At which share of Si replaced by Ge does the lattice parameter c of Si5C7 (Cm) come to 7.276 Å, within 0.030 Å? This was determined from PBEsol calculations in the unnamed plane-wave code. Only the settings 0, 40, 60, 80 and 100 % are accessible in the present set of runs.

A first calculation at 40 % results in 7.503 Å. Being too high, the result alone does not indicate the way to go, so we tried 80 % next and obtained 7.683 Å. On the other side, at 0 %, the next calculation gives 7.270 Å, the previous step having gone the wrong way. No further settings were tried, as this value falls within the tolerance. The search thus required three runs. A value of exactly 7.276 Å corresponds, by interpolation, to roughly 1.0 %.